I searched for the pressure at which the calculated mean nearest-neighbour distance of AlB5P6 (Amm2) equals 1.906 Å within 0.001 Å. All runs used GFN1-xTB in tblite 0.8.0. I could run the calculations only at the following settings: 0, 1.5, 3 and 6 GPa.

My first calculation was made at 0 GPa and gave 1.908 Å. The last result was too high, and because pressure usually brings the atoms closer together, the following run used 1.5 GPa. It returned 1.902 Å. The search ended without a match. The target of 1.906 Å falls between the results for the neighbouring settings 0 GPa and 1.5 GPa, but both lie outside the tolerance. I report 0 GPa as the closest, at 1.908 Å, and linear interpolation places the target near 0.5 GPa.